Finding the pressure at which PtSiSnC (P3m1) reaches a chosen density of states near the Fermi level

The aim here is to find the pressure at which the density of states near the Fermi level of PtSiSnC (P3m1) reaches 0.306 states/eV per atom, within 0.007 states/eV per atom. This is done with calculations using LDA in SIESTA 5.4.2. The crystal structures used here had been relaxed beforehand with a different method, PBE. Only a fixed set of settings is available for the runs, namely 0, 3, 6, 9 and 12 GPa.

A first run is made at 6 GPa, and it gives 0.334 states/eV per atom. This is too high, and one run alone does not show which way to go, so a second run is made at 9 GPa. It gives 0.304 states/eV per atom. This result is close enough to the target of 0.306 states/eV per atom, and the search stops after two runs. Interpolation between the runs gives about 8.80 GPa as the setting for exactly 0.306 states/eV per atom.